Using GPAW 26.7.0 with PBEsol, we search for the biaxial strain in the (10-10) plane that brings the mean nearest-neighbour distance of Si3N4 (P6_3/m) to 1.746 Å within 0.001 Å. Calculations are available only at -0.5, 0, +0.5 and +1 %.

A first calculation at 0 % returns 1.741 Å.

+1 % is chosen next because the value is too low and stretching a crystal usually moves its atoms apart. This run gives 1.746 Å. This lies within the tolerance, and the search ends after two runs.